**Picking out one of the crystals that contain zirconium with a given formation energy**

Among 11 crystals that contain zirconium, which one has a formation energy of -1.25 eV/atom, within 0.10 eV/atom? We calculate the formation energy one candidate at a time with PBE in VASP 6.6.1. The earlier calculations give us the volume per atom of every candidate, as the table shows:

| candidate | structure | volume per atom (Å³) |
|---|---|---|
| Zr3Hf2N5 | I4/mmm | 11.9 |
| Ba2ZrNbO6 | P4/mmm | 14.6 |
| ZrTiPt2Si4 | Pm | 15.3 |
| Zr2HfCN2 | Immm | 12.3 |
| Zr4CoSb | P4/mcc | 20.9 |
| ZrHf2SnO8 | Cmmm | 12.8 |
| ZrWS4 | I-4 | 26.9 |
| Zr2HfCN2 | C2/c | 12.3 |
| Zr2HfMoO8 | Pmm2 | 11.0 |
| ZrTiO4 | P2_1/m | 11.2 |
| ZrHfNbGeO8 | P222 | 10.8 |

So, going by earlier results for crystals that contain zirconium, a larger volume per atom mostly means a higher formation energy, and that is how the candidate is chosen.

Our first pick is Ba2ZrNbO6. It comes out at -3.06 eV/atom.

We're below the target, so we pick Zr4CoSb, whose volume per atom of 20.9 Å³ is larger. That gives -0.39 eV/atom.

The value lies above the target. A crystal with a smaller volume per atom should help, so ZrTiPt2Si4 (15.3 Å³) is next, giving -0.63 eV/atom.

We were aiming for -1.25 eV/atom, and combining everything computed so far with the rule we searched by, the wanted crystal should have a volume per atom between 14.6 Å³ and 15.3 Å³. The trouble is that no untried candidate lies in that range. Across three runs, the closest value was -0.63 eV/atom, for ZrTiPt2Si4.